Among 9 crystals of space group P-3m1 that contain oxygen, one was sought whose Debye temperature came to 637 K, to within 7 K. The candidates were calculated one by one with PBE, using VASP.

The mean atomic mass of each candidate was already known and is listed in the following table.

```
candidate     mean atomic mass (u)
NaLiV2O4                     24.48
LaScAl2O6                    33.38
ScAl2InO6                    30.97
Mg2GeO4                      26.46
YScAl2O6                     28.38
Sr2CaO3                      43.89
BaSr2TiSn2O9                 49.46
NaLiTa2O4                    56.98
AlGaCu2O4                    35.97
```

Previous results had indicated that, among crystals of space group P-3m1 that contain oxygen, a higher mean atomic mass usually meant a lower Debye temperature, and candidates were chosen with this in view.

1. For Sr2CaO3, the first candidate, the Debye temperature was 474 K.
2. The result fell short of the target, and a candidate with a lower mean atomic mass was chosen, Mg2GeO4 at 26.46 u. This gave 576 K.
3. Too low a value led to NaLiV2O4, whose mean atomic mass of 24.48 u was lower. The calculation gave 792 K.

The search ended without a match. Taken together with the rule that had guided it, the results indicated that the desired crystal would have its mean atomic mass between 24.48 u and 26.46 u, yet none of the candidates still untried fell within that range. The nearest value obtained was that of Mg2GeO4, at 576 K.